# Locating the pressure that yields a desired mean nearest-neighbour distance for In2SbP (R3m)

At which pressure does the mean nearest-neighbour distance of In2SbP (R3m) reach 2.5909 Å, within 0.0050 Å? We answer this with PBEsol calculations in CP2K. The accessible settings are restricted to 0, 2, 4, 6 and 8 GPa.

We start at 0 GPa and obtain 2.6367 Å. The value obtained so far is too high. It is known that pressure usually brings the atoms closer together, so the search moves to 4 GPa and obtains 2.5814 Å. As the target falls between the values at 0 GPa and 4 GPa, we try 2 GPa, which gives 2.6069 Å. No available setting meets the tolerance. The target 2.5909 Å falls between the results for 2 GPa and 4 GPa, of which 4 GPa comes closest at 2.5814 Å, and a straight line between them reaches the target near 3.3 GPa.